Calculations with PBEsol in VASP were used to find the biaxial strain in the (0001) plane at which AlBAs2 (R3m) has a density of 4.15 g/cm³, within 0.01 g/cm³. The accessible settings are restricted to -2, -1, 0, +1 and +2 %.

The first run, at 0 %, gave 4.29 g/cm³.

So far the result is too high. It is known that stretching a crystal usually lowers its density. The search therefore moves to +2 %. There the value is 4.15 g/cm³. This lies within the tolerance of the target value. No further runs are needed.